At which pressure does the lattice parameter a of GaN (P6_3/mmc) reach 3.207 Å, within 0.001 Å? This is answered with rVV10 calculations in VASP 6.6.1. The accessible settings are limited to 0, 1.5, 3, 4.5 and 6 GPa, and no intermediate values can be run.

The first run, at 0 GPa, gives 3.235 Å. So far the result is too high, and pressure usually shortens the lattice parameters. This points to 1.5 GPa as the next setting, which yields 3.227 Å. A run further on, at 3 GPa, follows because the last step went the right way but stopped short. It gives 3.220 Å. Using a straight line through the last two runs, the estimate is about 5.8 GPa. The nearest setting, 6 GPa, yields 3.207 Å. That result lies within the tolerance, so the search stops here after four runs.